## Looking through crystals of space group P2/m for the right effective hole mass

This example shows how to search 12 crystals of space group P2/m for an effective hole mass of 1.93 mₑ, to within 0.06 mₑ, by calculating the effective hole mass of one candidate at a time with PBEsol in VASP. Earlier calculations give the band gap for every candidate, as shown here.

| candidate | band gap (eV) |
|---|---|
| BaCaMg4P4 | 1.14 |
| NaScZn4N4 | 0.87 |
| SiSn3O8 | 1.35 |
| Hf3SiO8 | 2.91 |
| Mg4ZnSnO6 | 0.92 |
| KYSO | 2.13 |
| Y4AlGaIn4N10 | 1.35 |
| Mg4ZnCdO6 | 2.41 |
| HfSiSn2O8 | 2.05 |
| Hf2SiGeO8 | 1.74 |
| MgBe5B4O12 | 5.17 |
| NaLaMg4Sb4 | 0.49 |

Earlier results for crystals of space group P2/m show that those with a larger band gap mostly have a larger effective hole mass. We use this to guide our choice.

1. The first candidate is SiSn3O8. Its effective hole mass comes out as 1.57 mₑ.
2. Since the value is too low, we look for a larger band gap. HfSiSn2O8 has 2.05 eV, and its result is 1.78 mₑ.
3. If we draw a straight line through the last two results, the target falls at a band gap of roughly 2.55 eV. The closest remaining candidate is Mg4ZnCdO6 (2.41 eV), which gives 1.08 mₑ.
4. Against the rule of thumb, Mg4ZnCdO6 takes us further from the target. This shows that band gap is not the only thing that matters, but we continue. We are below the target, so we go to Hf3SiO8, whose band gap is larger at 2.91 eV. This gives 1.96 mₑ.

That falls within the tolerance, so the search among the crystals is complete.